## Target transverse speed of sound: a search among crystals that contain bismuth

This workflow searches 15 crystals that contain bismuth for a transverse speed of sound of 3.31 km/s, accepting results within 0.08 km/s. Each candidate is calculated in turn with SevenNet-0+D3(BJ) in SevenNet 0.13.0. Each candidate's volume per atom has already been calculated. The values are summarised in the table below.

```
candidate,volume per atom (Å³)
Bi4S4I3Cl (Pm),28.8
Bi4BrCl3O4 (Amm2),19.1
NaSn2BiO6 (P4/mmm),13.3
Sr2ZnBiP (P2_1/m),30.3
Ga4BiSb3 (P-4m2),29.5
ScGa2BiO6 (R3),11.5
NbBiO4 (P2/c),13.4
In3BiO6 (R3),13.8
Y2Cu3BiO6 (C2/m),16.0
In2BiAs (P-4m2),33.2
LiSn2BiO6 (P4/mmm),13.2
NaHf2BiO6 (P4/mmm),13.6
TaBi3O7 (P-1),14.8
NaZr2BiO6 (P4/mmm),14.1
In2BiSb (P-4m2),36.7
```

In earlier results for crystals that contain bismuth, crystals whose volume per atom is larger mostly have a transverse speed of sound that is lower. This trend steers the search.

1. For the first candidate, NbBiO4, the result is 2.44 km/s.
2. The result lies below the target. We therefore move to a smaller volume per atom and try LiSn2BiO6 (13.2 Å³), which gives 3.31 km/s.

This crystal meets the target of 3.31 km/s, which concludes the search after two runs.